This search fixes the strain along [0001] under uniaxial stress for which AlFeBi2O6 (R3) reaches a band gap of 0.746 eV, give or take 0.010 eV. Calculations: WC, Quantum ESPRESSO. Before these calculations, another method, PBEsol, relaxes the crystal structures. We can run the calculations only at -3, -1.5, 0, +1.5 and +3 %.

First run at +3 %: 0.980 eV. The first run sits at an end of the available settings and comes out too high. That leaves settings on one side only. Next is +1.5 %, which gives 0.934 eV. From the last two runs a straight line gives roughly -4.6 %. We take -3 % as the nearest setting. Result: 0.750 eV. This meets the target of 0.746 eV, so no further runs are needed.